## Which of the crystals of space group Pnnm reaches a given band gap

This section searches 8 crystals of space group Pnnm for a band gap of 0.73 eV within 0.05 eV. Each candidate is calculated in turn with LAK in VASP. The calculations start from crystal structures relaxed with PBEsol.

The mean atomic mass of each candidate is already known and appears in the following table.

| candidate | mean atomic mass (u) |
|---|---|
| InSe | 96.90 |
| FeS2 | 39.99 |
| InTe | 121.21 |
| RuS2 | 55.06 |
| RuAs2 | 83.64 |
| FeP2 | 39.26 |
| InS | 73.44 |
| WSb2 | 142.45 |

Earlier results establish a rule that holds for crystals of space group Pnnm: as the mean atomic mass rises, the band gap mostly falls. This rule steers the search.

For the first candidate, InS, the calculation yields 1.61 eV. Since the result is too high, the next candidate has a higher mean atomic mass. We choose WSb2 (142.45 u) and obtain 0.00 eV. Drawing a straight line through the two latest results, we expect the target at a mean atomic mass of about 111.16 u. We take InTe, at 121.21 u the closest left, and obtain 0.18 eV. To bring the result up, we take a crystal with a lower mean atomic mass, namely RuAs2 at 83.64 u. Its result is 0.70 eV. The result matches the target within the tolerance, which identifies this crystal as the one sought.